### Matching a target effective electron mass within crystals that contain carbon

The question is which of 9 crystals that contain carbon has an effective electron mass of 0.289 mₑ, within 0.010 mₑ. The effective electron mass is calculated with r2SCAN in GPAW 26.7.0, one candidate at a time.

Earlier calculations give the band gap for every candidate. The table lists them.

| candidate | structure | band gap (eV) |
|---|---|---|
| Si2GeCO8 | C2 | 5.399 |
| SrP2C | R-3m | 1.191 |
| Ge7C5 | R3 | 0.688 |
| HfSi7C8 | Pm | 1.945 |
| K2CaC2O6 | R-3m | 5.136 |
| Si8Ge7C | C2 | 0.604 |
| Si2CO6 | C222 | 6.747 |
| ZrSiC2 | R3m | 1.289 |
| SrCO3 | R-3c | 5.352 |

Earlier results cover crystals that contain carbon. Within this group, the effective electron mass is mostly larger when the band gap is larger. This trend guides the next choice.

SrP2C is calculated first. It gives 0.320 mₑ. The value lies above the target. So the next candidate should have a smaller band gap. Ge7C5 is chosen, at 0.688 eV. Its result is 0.328 mₑ. The rule of thumb fails for Ge7C5. Its result lies further from the target. Other factors besides the band gap matter. Since the value is too high, Si8Ge7C follows. Its band gap of 0.604 eV is smaller. The calculation gives 0.282 mₑ. The condition is fulfilled by this crystal. No further candidates are examined.